For YGa4InN6 (Cm), which biaxial strain in the (010) plane brings the density to 6.122 g/cm³, within 0.010 g/cm³? We calculate it with GFN1-xTB, using tblite. Any run has to use one of 0, +1.2, +2.4 and +3.6 %. Settings in between are not available.

We start at 0 % and get 6.206 g/cm³.

The current value is too high, and stretching a crystal usually lowers its density. So the next run uses +2.4 %. The result is 6.036 g/cm³.

Drawing a line through the last two points puts the target near +1.2 %. We take +1.2 %, the closest option, and get 6.121 g/cm³.

The result matches 6.122 g/cm³ within the tolerance, which ends the search after three runs.